The question is which of 9 crystals of space group P3m1 that contain sulfur reaches a shear modulus of 15.2 GPa, with a tolerance of 0.2 GPa. Candidates are calculated individually with SevenNet-0 in SevenNet.

The table lists the formation energy of each candidate, taken from earlier calculations.

```
candidate,formation energy (eV/atom)
Ni2SeS,-0.3472
Mg3HgS4,-1.0795
Mg7HgTe2S6,-1.0850
Mg3HgSe2S2,-1.0113
ZnCd2HgS4,-0.5288
ScAgS2,-1.2310
MgHg5Se3S3,-0.3644
Cd7HgTe2S6,-0.5112
Cd6SeS5,-0.6349
```

The candidates are crystals of space group P3m1 that contain sulfur. For such crystals of space group P3m1 that contain sulfur, earlier results link a higher formation energy with a lower shear modulus in most cases. The choice relies on this link. The search starts with Mg3HgS4, which gives 18.3 GPa. To bring the value down, Cd6SeS5 is calculated next, with a higher formation energy of -0.6349 eV/atom. It yields 12.0 GPa. To bring the value up, Mg3HgSe2S2 is calculated next, with a lower formation energy of -1.0113 eV/atom. It yields 15.3 GPa. This is within the tolerance. The search ends after three runs with this crystal.